At which share of Zn replaced by Ag does the lattice parameter a of Ta4Zn5 (I4/mmm) reach 9.263 Å within 0.009 Å? Determined by calculations with PBE in VASP. Only the settings 0, 6.67, 10 and 20 % are available for runs.

First run at 20 % gives 9.389 Å. 10 % is tried next, as the first run, made at the outermost setting, came out too high and left settings on one side only. Result: 9.297 Å. The last two runs, joined by a straight line, put the target near 6.3 %. At 6.67 %, the closest setting available: 9.268 Å. The search is complete after three runs, as this result lies within tolerance.